Target: a lattice parameter a of 4.07 Å, within 0.10 Å. Candidates: 11 crystals with the rock-salt structure. Method: optB88-vdW in CP2K 2026.2, one calculation per candidate. The mean atomic mass of each candidate is already known and is listed below.

| candidate | mean atomic mass (u) |
|---|---|
| ScBi | 127.0 |
| LiH | 4.0 |
| LaBi | 173.9 |
| BaSe | 108.2 |
| TiB | 29.3 |
| CaSe | 59.5 |
| ZrN | 52.6 |
| PdTe | 117.0 |
| YBi | 148.9 |
| GeS | 52.3 |
| LiF | 13.0 |

Previous results for crystals with the rock-salt structure point to a simple pattern. Where the mean atomic mass is higher, the lattice parameter a is mostly larger as well, and the search follows that.

First up is TiB, which gives 4.54 Å.

Too high, so the next pick has a lower mean atomic mass. That is LiH, at 4.0 u, and it comes out at 4.01 Å.

That is a match, which ends the search after two runs.